Target: a volume per atom of 11.296 Å³ for Hf2Ti2C3N (R3m), within 0.010 Å³, to be reached by adjusting the strain along [1-100] under uniaxial stress. Runs use PBE in VASP 6.6.1. Possible settings: -1.6, -0.8, 0, +0.8 and +1.6 % only.

First run at 0 % gives 11.243 Å³. Next run: +0.8 %, chosen because the value is too low and stretching a crystal usually gives it more volume. It gives 11.297 Å³. Target reached within the tolerance after two runs, so no further runs are needed.